The question is which of 12 crystals of space group Pm-3m has an elastic constant C11 of 147 GPa, within 20 GPa. The elastic constant C11 is calculated with PBE in VASP, one candidate after the other.

Below is the mean nearest-neighbour distance for each candidate. These values come from earlier calculations.

| candidate | mean nearest-neighbour distance (Å) |
|---|---|
| Co4N | 2.0148 |
| Sc3InN4 | 2.2858 |
| Nb3MoN4 | 2.1993 |
| Sc3GaN4 | 2.2387 |
| Na3TlTe3 | 3.1561 |
| MgNi3C | 2.0681 |
| Ti4C3N | 2.1553 |
| Ca3PbF8 | 2.4263 |
| ScRh3B | 2.2302 |
| Ca3SnO | 2.6251 |
| Sc3AlN4 | 2.2181 |
| Sc3TlB | 2.5398 |

Earlier results for crystals of space group Pm-3m show that those with a larger mean nearest-neighbour distance mostly have a lower elastic constant C11. This guides the choice. First candidate: Ti4C3N. Result: 531 GPa. Above the target, so we move to a larger mean nearest-neighbour distance. Ca3SnO has 2.6251 Å and gives 107 GPa. By a straight line through the last two points, the target lies at a mean nearest-neighbour distance near 2.5808 Å. We pick Sc3TlB, with 2.5398 Å. It gives 161 GPa. This is the crystal the search looked for.